### Biaxial strain in the (11-20) plane as a control on the volume per atom of Al2Ga2SbAs3 (R3m)

Goal: a volume per atom of 24.68 Å³ for Al2Ga2SbAs3 (R3m), within 0.10 Å³, by choice of biaxial strain in the (11-20) plane. The runs are done with GFN1-xTB in tblite 0.8.0. The calculations can be set up for the following settings and no others: 0, +1.5, +3 and +4.5 %.

The search begins at +3 %, with a result of 24.86 Å³. The value so far is too high. Since stretching a crystal usually gives it more volume, the next run uses +1.5 %. It gives 24.36 Å³. No available setting meets the target of 24.68 Å³. It lies between the results for the neighbouring settings +1.5 % and +3 %, but both miss the tolerance. The best of the two is +3 %, which gives 24.86 Å³. Linear interpolation places the target near +2.5 %.